## Searching among films with (10-11) faces for a given density of states near the Fermi level

This section searches 10 films with (10-11) faces for a crystal with a density of states near the Fermi level of 0.27 states/eV per atom, to within 0.05 states/eV per atom. Each candidate in turn is calculated in the unnamed plane-wave code with PBEsol.

As a starting point, the mean nearest-neighbour distance of each candidate is taken from earlier calculations and shown in the table.

| candidate | crystal structure | film | mean nearest-neighbour distance (Å) |
|---|---|---|---|
| NbCo6Ge6(10-11) | P6/mmm | 3.7 Å | 2.303 |
| Ag4Au2Pd21(10-11) | – | 11 Å, Au at the surface | 2.694 |
| Mn2Al3B10(10-11) | – | 10 Å, Mn at the surface | 1.891 |
| Ba2Sr7(10-11) | – | 10 Å, Sr at the surface | 4.001 |
| TiB2(10-11) | P6/mmm | 8.1 Å | 1.910 |
| FeNi2Pt2(10-11) | R-3m | 4.6 Å | 2.381 |
| Ta18Al19Si2(10-11) | – | 13 Å, Si at the surface | 2.618 |
| Zr13Hf2O10(10-11) | – | 12 Å, Hf at the surface | 2.179 |
| Co2Ni2Cu(10-11) | R-3m | 4.2 Å | 2.334 |
| Zr2Hf5B14(10-11) | – | 15 Å, Zr at the surface | 2.008 |

In the search that follows, one guide is the trend seen earlier for films with (10-11) faces: where the mean nearest-neighbour distance is larger, the density of states near the Fermi level is mostly higher as well. Calculated first, Zr13Hf2O10(10-11) has a density of states near the Fermi level of 0.55 states/eV per atom. Above the target as it is, this result calls for a crystal with a smaller mean nearest-neighbour distance. The choice falls on Mn2Al3B10(10-11), with 1.891 Å, which gives 0.30 states/eV per atom. With this result inside the tolerance, the search among the crystals stops here.